Screening films with (100) faces that contain oxygen for a wanted electron affinity

The question for this entry: which of 10 films with (100) faces that contain oxygen has an electron affinity of 4.138 eV, within 0.090 eV? We calculate the electron affinity with LDA in the unnamed code, one candidate at a time.

The following table collects the mean nearest-neighbour distance of the candidates from earlier calculations.

| candidate | crystal structure | film | mean nearest-neighbour distance (Å) |
|---|---|---|---|
| Bi2SeO2(100) | I4/mmm | 7.7 Å | 2.2940 |
| TiO2(100) | C2/m | 5.8 Å | 1.8205 |
| SiO2(100) | rutile | 8.4 Å | 1.7211 |
| Sr2ZrTiO6(100) | I4/m | 8.3 Å | 2.0216 |
| MnO2(100) | Pnma | 4.5 Å | 1.7833 |
| YBiTeO2(100) | I4mm | 7.8 Å | 2.3309 |
| BaBiClO2(100) | Cmcm | 8.7 Å | 2.3948 |
| ZrSi3O8(100) | Cmmm | 8.9 Å | 1.7571 |
| HfO2(100) | P4_2/nmc | 5.3 Å | 2.0633 |
| SiGeN2O(100) | P2_1 | 4.8 Å | 1.6441 |

To pick candidates we lean on earlier results for films with (100) faces that contain oxygen: those with a larger mean nearest-neighbour distance mostly have a smaller electron affinity. First up is YBiTeO2(100), with a result of 2.931 eV. The result is below the target. We move to a smaller mean nearest-neighbour distance and pick HfO2(100) (2.0633 Å), which gives 2.378 eV. The result for HfO2(100) moved away from the target, against the rule of thumb, so the mean nearest-neighbour distance is not all that counts. We carry on with the search. Since we fell short, we look for a smaller mean nearest-neighbour distance. SiGeN2O(100), at 1.6441 Å, gives 4.314 eV. The linear estimate says a mean nearest-neighbour distance of about 1.6822 Å. We pick SiO2(100), whose mean nearest-neighbour distance of 1.7211 Å is the closest available, and obtain 4.103 eV. That meets the target of 4.138 eV within the tolerance, and the search stops here.